There are 10 films that contain gallium to choose from. We look for one with a minimum direct gap of 1.21 eV, within 0.03 eV, calculating one candidate at a time with PBEsol in GPAW. For each candidate, the mean nearest-neighbour distance is already known from previous calculations. The table below shows these values.

| candidate | crystal structure | film | mean nearest-neighbour distance (Å) |
|---|---|---|---|
| Ga2In2SbAs3(010) | Cm | 8.5 Å | 2.5252 |
| GaInS2(100) | Pmn2_1 | 7.6 Å | 2.4017 |
| Ga2Se3(010) | Cc | 5.8 Å | 2.3660 |
| AlGaBi2(11-20) | P3m1 | 4.5 Å | 2.7026 |
| LiGaS2(100) | Pna2_1 | 13.1 Å | 2.2780 |
| AlGa2As3(100) | Imm2 | 8.1 Å | 2.4460 |
| Ga4InSb2As3(010) | Cm | 4.2 Å | 2.4800 |
| GaCuS2(110) | I-42d | 5.6 Å | 2.2391 |
| GaAgSeS(010) | Cc | 8.2 Å | 2.3720 |
| Ga2InAs3(100) | Imm2 | 6.1 Å | 2.4856 |

Among films that contain gallium, a larger mean nearest-neighbour distance has in earlier results mostly gone together with a smaller minimum direct gap. The search draws on this tendency.

The first candidate is GaInS2(100). Its minimum direct gap comes out as 1.30 eV.

Too high a result points to a crystal with a larger mean nearest-neighbour distance. The choice is AlGa2As3(100), with 2.4460 Å. It yields 1.21 eV.

The target is reached with AlGa2As3(100), which gives 1.21 eV.